**Selecting from crystals of two elements by maximum atomic spin moment**

Sought here is a crystal among 10 crystals of two elements with a maximum atomic spin moment of 1.84 μB, within 0.06 μB. Values come from PBE in VASP, one candidate at a time. From earlier calculations, each candidate has a known density of states near the Fermi level:

```
candidate    structure  DOS within 0.2 eV of the Fermi level (states/eV per atom)
VAg3        Cu3Au type                                                       0.68
FePd3             Pmmm                                                       0.78
FeO           P4_2/mmc                                                       0.90
CoRu              Cmme                                                       1.54
MnTe         rock salt                                                       0.64
MnCo3             C2/m                                                       1.61
FeGe       zinc blende                                                       1.83
Fe3Sn         P6_3/mmc                                                       0.63
Ni7Pd            Fm-3m                                                       1.67
MnGa             P2_13                                                       0.87
```

The choice is guided by earlier results for crystals of two elements: where the density of states near the Fermi level is higher, the maximum atomic spin moment is mostly smaller. A first calculation, for MnGa, returns 2.79 μB. Too high. Turning to a higher density of states near the Fermi level, the next candidate is CoRu (1.54 states/eV per atom), which gives 1.78 μB. The search ends here, after two runs: this crystal meets the target, 1.84 μB.